Calculations with PET-OMAD-S in UPET were used to find the share of As replaced by P at which Al3Ga2InAs6 (Cm) attains a mean nearest-neighbour distance of 2.408 Å, within 0.005 Å. Calculations can be performed only at the following settings: 0, 33.3, 50, 75 and 100 %.

The search was begun at 100 %, where 2.371 Å was obtained. With the first run placed at the end of the range and its value found to be too low, the settings on one side were excluded. The calculation at 50 % followed and gave 2.406 Å. The value agrees with the target of 2.408 Å within the tolerance, and the search was therefore stopped after two runs.